# Strain along [001] under uniaxial stress required for a given uniaxial stress of Ba2AgSbO6 (I4/m)

Question: at which strain along [001] under uniaxial stress does the uniaxial stress of Ba2AgSbO6 (I4/m) reach -1.837 GPa, within 0.200 GPa? Calculations with SevenNet-0+D3(BJ) in SevenNet are used to answer it. Only the settings -2.4, -1.2, +1.2 and +2.4 % are accessible to the calculations.

At +2.4 %, the first calculation yields 1.739 GPa. So far the result is too high. It is known that more stretching needs more tensile stress. The next setting is therefore +1.2 %, and it yields 0.904 GPa. The last two runs define a straight line that meets the target at about -2.7 %. At -2.4 %, the nearest setting available, the result is -1.824 GPa. The result matches -1.837 GPa within the tolerance. The search ends here.